## Screening crystals that contain tungsten for a given density

The search covers 14 crystals that contain tungsten, with the goal of a density of 5.5 g/cm³ to within 0.5 g/cm³. Candidates are calculated one by one with PET-OMAD-S as implemented in UPET 0.3.1. Each candidate's mean atomic mass is known beforehand and appears in the following table.

| candidate | structure | mean atomic mass (u) |
|---|---|---|
| HfTaWC3 | P3m1 | 96.6 |
| TiW2Si3 | Cm | 83.3 |
| HfTiWC3 | P3m1 | 74.4 |
| Al2W2SO7 | Imm2 | 47.1 |
| ZrTiTa2W2 | Pmna | 144.8 |
| CrWMoTeO12 | P4 | 40.7 |
| Ba3WS6 | Fm-3m | 78.8 |
| WN | WC type | 98.9 |
| TiW | CsCl type | 115.9 |
| WMoN2 | Cm | 77.0 |
| Ta2W | Fmmm | 181.9 |
| TaW3 | Cmmm | 183.1 |
| ZrWN | P4/nmm | 96.4 |
| AlWMo2 | P4_2/mmc | 100.7 |

The choice is guided by earlier results for crystals that contain tungsten, in which a higher mean atomic mass was mostly accompanied by a higher density.

1. The first calculation is made for TiW2Si3 and yields 9.7 g/cm³.
2. This is too high, so the next candidate should have a lower mean atomic mass: CrWMoTeO12, with 40.7 u. It gives 5.2 g/cm³.

This crystal meets the target of 5.5 g/cm³ within the tolerance, and the search ends after two runs.